The problem is to find the biaxial strain in the (0001) plane at which the volume per atom of NbMnAs2 (P-3m1) reaches 15.62 Å³, within 0.03 Å³. Calculations with PBEsol in VASP are used to answer it. Runs may be carried out at -2, -1, 0, +1 and +2 %, and at no other settings.

Starting at -2 %, we obtain 15.49 Å³. We know from physics that stretching a crystal usually gives it more volume. With the present value too low, the appropriate next setting is -1 %, and the calculation there gives 15.64 Å³. This lies within the tolerance of the target, and the search ends here after two runs. If the value is taken to vary linearly between the runs, the target of 15.62 Å³ itself corresponds to about -1.13 %.